For AlN (wurtzite), the band gap depends on uniaxial strain along z. The aim is a value of 4.37 eV, within 0.01 eV. The calculations are done with LDA in the unnamed plane-wave code. The settings at which a calculation may be performed are restricted to 0, +0.6, +1.2, +1.8, +2.4 and +3 %.

A first calculation at 0 % gives 4.42 eV. The first value was too high. It came from a setting at the end of the range. Every other setting lies on the same side. We try +1.8 % and get 4.35 eV. The last two runs give a straight line. That line hits the target at roughly +1.29 %. So the next run is at +1.2 %. It yields 4.37 eV. The target is met within the tolerance. That ends the search after three runs.